For Y (hcp), the volume per atom is to be brought to 30.5 Å³, within 0.1 Å³, by varying the pressure. Calculations with PBEsol in VASP supply the values. No setting other than 0, 1, 2 and 4 GPa is available for a run.

At 0 GPa, the starting point, the result is 31.3 Å³.

So far the result is too high. It is known that pressure lowers the volume per atom. The search therefore moves to 2 GPa, which gives 29.9 Å³.

A linear estimate from the last two results puts the target near 1.1 GPa. The closest setting available, 1 GPa, gives 30.5 Å³.

The target was 30.5 Å³. This result is within the tolerance, so no further run is needed.

For reference, the runs are tabulated below in the sequence in which they were carried out.

| pressure (GPa) | volume per atom (Å³) |
|---|---|
| 0 | 31.3 |
| 2 | 29.9 |
| 1 | 30.5 |